We want the minimum direct gap of CuBiI2Br2 (P2/m) to come to 0.73 eV, give or take 0.01 eV, and we look for the pressure that does this. Each run is an r2SCAN+rVV10 calculation in VASP. Keep in mind that the structures were not relaxed with the same method: the relaxation was done with PBE+D3(BJ). Keep in mind that runs are possible only at 0, 1.5, 3, 4.5 and 6 GPa.

The starting run at 0 GPa comes out at 0.52 eV.

With the first run at one end of the range giving too low a value, the search can only continue toward the other end. The next step is 1.5 GPa, which yields 0.59 eV.

A linear estimate from the last two runs puts the target near 4.5 GPa. We run at 4.5 GPa, the closest available setting, and get 0.73 eV.

This matches the target of 0.73 eV within the tolerance, so the search stops after three runs.